## Screening crystals that contain silicon by density

Goal: among 13 crystals that contain silicon, find one with a density of 9.736 g/cm³, within 0.300 g/cm³. Density is calculated one candidate at a time with LDA in VASP 6.6.1. Available beforehand: mean atomic mass for every candidate.

| candidate | structure | mean atomic mass (u) |
|---|---|---|
| Hf5Si3 | P6_3/mcm | 122.1 |
| SiC | I-4m2 | 20.0 |
| Si2GeSn2 | Imm2 | 73.2 |
| TiNbSi4 | Amm2 | 42.2 |
| SiGeSn2O8 | Immm | 38.8 |
| Ta3VSi4 | Pmm2 | 88.3 |
| Ni3PdSi3Ge | Pm | 54.9 |
| Y4ZrHfSi2O14 | Cm | 41.2 |
| ZrHfSi2O8 | C222 | 37.8 |
| PtSiC | half-Heusler | 78.4 |
| CaSiN2 | I-42d | 24.0 |
| Zr2Ru3MoSi3 | Amm2 | 74.0 |
| SiGeSn2 | Pm | 84.5 |

Guide for the selection: in earlier results for crystals that contain silicon, mean atomic masses and densities mostly rise together.

CaSiN2 is run first and gives 3.438 g/cm³.

This lies below the target. A crystal with a higher mean atomic mass is tried next: Ta3VSi4, at 88.3 u. The result is 9.933 g/cm³.

This crystal is the one the search was looking for.